I want to find which of 8 crystals that contain nitrogen has a shear modulus of 130.3 GPa, within 6.0 GPa. I calculate the shear modulus one candidate at a time with GFN1-xTB in tblite. The mean nearest-neighbour distance of each candidate is known from earlier calculations:

| candidate | mean nearest-neighbour distance (Å) |
|---|---|
| B4As2PN (P-42m) | 1.83 |
| V5CN4 (I4/m) | 2.00 |
| B3As2N (Cmc2_1) | 1.75 |
| AlIn3P3N (P3m1) | 2.39 |
| Ti5C2N3 (C2/m) | 2.08 |
| Al4Ga2As4PN (C222) | 2.27 |
| AlB4N5 (R3m) | 1.58 |
| HfTi3C2N2 (Pmmm) | 2.11 |

The choice is guided by earlier results for crystals that contain nitrogen, where a larger mean nearest-neighbour distance has mostly come with a lower shear modulus.

My first calculation is for AlIn3P3N. The result is 23.7 GPa. That is too low, so I take a crystal with a smaller mean nearest-neighbour distance: V5CN4, with 2.00 Å. It gives 78.8 GPa. Drawing a straight line through the two most recent results, the target corresponds to a mean nearest-neighbour distance of roughly 1.64 Å. Of the candidates left, AlB4N5 (1.58 Å) is nearest, and its result is 211.0 GPa. Going by a straight line through the last two results, the target lies near a mean nearest-neighbour distance of 1.84 Å. The closest remaining candidate is B4As2PN, at 1.83 Å, which gives 151.8 GPa. This entry ends the search. Judging by the computed values and the rule I followed, the target crystal would need a mean nearest-neighbour distance from 1.83 Å to 2.00 Å. I could not find an untried candidate within those bounds. Of all results, B4As2PN's 151.8 GPa was the closest.